Target: a volume per atom of 30.5 Å³, with a tolerance of 0.8 Å³, from a pool of 11 crystals that contain magnesium. We calculate candidates one by one with PBEsol in GPAW.

For all candidates the mean atomic mass is known in advance:

\begin{tabular}{lrr}
\hline
candidate & structure & mean atomic mass (u) \\
\hline
K4Mg4Sb3As & I4mm & 58 \\
MgZn2CdSe4 & Cm & 73 \\
MgFeF4 & Cmmm & 26 \\
Mg4As2Te & P-6m2 & 54 \\
Sr4LiMg & I422 & 64 \\
Ca2MgPd2 & Immm & 63 \\
Li2MgSnS4 & Pc & 36 \\
MgSn & rock salt & 72 \\
CaMgTe4 & P2\_1/c & 96 \\
MgScNO & P4/mmm & 25 \\
MgHgAsBr & R3m & 95 \\
\hline
\end{tabular}

In earlier results for crystals that contain magnesium, the volume per atom was mostly larger where the mean atomic mass was higher. This tells us which candidate to try next.

For MgFeF4, the first candidate, the volume per atom is 11.5 Å³.

Since that is too low, we choose MgZn2CdSe4, with a higher mean atomic mass of 73 u, and obtain 24.7 Å³.

Fit a straight line to the last two results and the target falls at a mean atomic mass of roughly 94 u. We take MgHgAsBr, with 95 u, and get 30.0 Å³.

That is close enough to 30.5 Å³. This crystal is the answer, and the search took three runs.